Goal: a mean nearest-neighbour distance of 2.8303 Å for SrAlGa (P-6m2), within 0.0040 Å, set by thickness of a film with (11-20) faces. All runs are PBEsol calculations in GPAW 26.7.0. Runs are possible only at 4.4, 6.6, 8.7 and 10.9 Å.

At 4.4 Å, the result is 2.7155 Å. The opening run at the end of the available range fell short of the target. With one side excluded, 6.6 Å is tried next. It gives 2.8103 Å. The last step went the right way but not far enough. The next run, at 8.7 Å, gives 2.8200 Å. Right direction, too short a step. At 10.9 Å the result is 2.8293 Å. That meets the target within the tolerance. The search stops here after four runs.